## Data on ZrNbN2 (P-6m2): density versus share of Zr replaced by Hf

This section follows a search for the share of Zr replaced by Hf that brings the density of ZrNbN2 (P-6m2) to 11.278 g/cm³, with a tolerance of 0.200 g/cm³, based on PET-MAD-S 1.6 runs in UPET 0.3.1. Runs are available at 0, 25, 50, 75 and 100 % and at no other settings, which means the setting in question can only be one of these.

A first calculation at 0 % yields 7.788 g/cm³. With the first run placed at an extreme setting and its result too low, the remaining choices all lay on one side of it. The search therefore continued with 25 %, and the result there was 8.632 g/cm³. The change went the right way but fell short, and a run further along, at 50 %, yields 9.488 g/cm³. The last step went in the right direction but not far enough, so the next run goes further, to 75 %, and gives 10.359 g/cm³. Continuing in the same direction, the next run at 100 % gives 11.243 g/cm³. That is close enough to 11.278 g/cm³ to fall within the tolerance, and no further runs were needed.

The following table gathers these runs, ordered as they were performed.

| share replaced (%) | density (g/cm³) |
|---|---|
| 0 | 7.788 |
| 25 | 8.632 |
| 50 | 9.488 |
| 75 | 10.359 |
| 100 | 11.243 |